I look for the strain along [001] under uniaxial stress that gives ZrHfO4 (P-4m2) a density of 8.415 g/cm³, within 0.005 g/cm³. Method: PET-OMAD-S, run in UPET 0.3.1. My choice is limited to -1.5, -1, -0.5 and 0 %.

Starting point −1.5 %. Result: 8.511 g/cm³. The value so far is too high. Since stretching a crystal usually lowers its density, I moved to −1 %, which gave 8.477 g/cm³.

A linear estimate gives about −0.09 %. I take 0 %, the nearest setting, and get 8.415 g/cm³. That is within the tolerance, so I stop here.